Finding the strain along [110] under uniaxial stress that gives NbRu (P4/mmm) the wanted transverse strain

In this exercise, the strain along [110] under uniaxial stress is varied until the transverse strain of NbRu (P4/mmm) lies within 0.10 % of −0.96 %. The transverse strain is calculated with PET-OMat-S in UPET. For this exercise, the available settings are limited to -2.4, -1.2, +1.2 and +2.4 %.

We start at −2.4 % and obtain 1.01 %. So far the result is too high, and it is known that a crystal that is stretched in one direction usually shrinks across it. The search therefore continues with +1.2 % and obtains −0.49 %. From a linear estimate based on the last two runs, the target lies near +2.3 %. The closest setting we can use is +2.4 %, giving −0.93 %. With this, the result is within the tolerance and we stop after three runs.